The search is among 13 crystals that contain zinc. The target is a mean nearest-neighbour distance of 2.13 Å, within 0.03 Å. Calculations are made singly, with MACE-MPA-0 in MACE. For each candidate, the mean atomic mass is known in advance. The values are as follows.

```
candidate	structure	mean atomic mass (u)
ZnCdO2	Pmn2_1	52.4
ZnCd5S6	C2/m	68.3
MgZn3Cd2O6	C2	45.1
GdZn	CsCl type	111.3
Mg6ZnSe7	R-3m	54.6
ZnAu2SnTe4	I-42m	136.1
Zn2CuO3	Cm	40.4
CaZnO2	C2/m	34.4
Zn3CdTe2Se2	Pm	90.2
La2HfZnO6	Fm-3m	61.8
Mg3ZnTe4	Cm	81.1
ZnNiSe2	R-3m	70.5
MgZnS2	P-4m2	38.5
```

Earlier results are available for crystals that contain zinc. They show that those with a higher mean atomic mass mostly have a larger mean nearest-neighbour distance, and the candidates are chosen accordingly.

For ZnAu2SnTe4, taken first, a mean nearest-neighbour distance of 2.74 Å is found. Too high a value is found. Next comes Mg3ZnTe4, whose mean atomic mass is lower, at 81.1 u. The result is 2.76 Å. For Mg3ZnTe4, the value moved the wrong way. The mean atomic mass is therefore not the only factor. The search goes on. To lower the result, a candidate with a lower mean atomic mass was selected, namely CaZnO2 (34.4 u). It gave 2.12 Å. This crystal is accordingly the one looked for, and no further crystals are examined.